Suppose we want a crystal with a substitution energy of -2.162 eV, give or take 0.400 eV, among 14 point defects in crystals that contain oxygen. We calculate the substitution energy of the candidates one by one with PET-OMat-S, using UPET 0.3.1.

We begin with what earlier calculations tell us: the change in volume per atom of every candidate, shown in the table below.

| candidate | crystal structure | defect | change in volume (%) |
|---|---|---|---|
| Ba2TiRuO6 | P4/mmm | Cs-doped, cell of 30 atoms | 1.33 |
| YScSi2O7 | C2 | Sb-doped, cell of 33 atoms | 3.22 |
| KNbO3 | Amm2 | Ba-doped, cell of 30 atoms | -1.49 |
| SiGe3O8 | P2/m | In-doped, cell of 48 atoms | 3.67 |
| Mg2SiGeO6 | R3 | Cu-doped, cell of 40 atoms | 0.46 |
| MgZnGeSnO6 | R3 | Al-doped, cell of 40 atoms | -1.93 |
| AlGaIn2O6 | R3 | Pb-doped, cell of 40 atoms | 6.34 |
| MgZn2O3 | P3m1 | Li-doped, cell of 48 atoms | -0.73 |
| YNbO4 | C2/c | Ti-doped, cell of 24 atoms | -1.03 |
| GaAgO2 | Pna2_1 | Al-doped, cell of 32 atoms | -0.98 |
| HfSiO4 | I4_1/amd | Nb-doped, cell of 36 atoms | -0.49 |
| NaLiCl2O8 | Amm2 | Se-doped, cell of 24 atoms | 4.69 |
| Ag2O3 | Fdd2 | Pd-doped, cell of 30 atoms | -0.77 |
| Zr2HfTiO8 | Pm | Bi-doped, cell of 48 atoms | 4.56 |

A useful guide here comes from earlier results for point defects in crystals that contain oxygen. In these, a larger change in volume per atom is mostly found together with a higher substitution energy, and we chose candidates accordingly. First we calculate In-doped SiGe3O8, which gives 5.009 eV. That lies above the target, so we move to Al-doped MgZnGeSnO6, which has a smaller change in volume per atom of -1.93 %. The calculation gives -2.533 eV. With this result the crystal meets the requirement, and the search stops.